The task is to find the strain along [1-100] under uniaxial stress that brings the maximum zone-centre phonon frequency without LO shift of MgSiO3 (R3c) to 831.53 cm⁻¹, within 0.70 cm⁻¹, using MACE-MPA-0 in MACE 0.3.16. Here the choice is fixed in advance: a run is possible at -2.4, -1.6, -0.8 and 0 % and at no other setting.

The first run, at -0.8 %, gives 827.05 cm⁻¹. Too low, then. With a single point there's no telling which direction helps, so we try 0 % and get 823.06 cm⁻¹. Put a straight line through the last two results and it crosses the target around -1.70 %. The closest setting on offer is -1.6 %, which gives 831.55 cm⁻¹. This one meets the target, since -1.6 % gives 831.55 cm⁻¹, and we needed three runs to get there.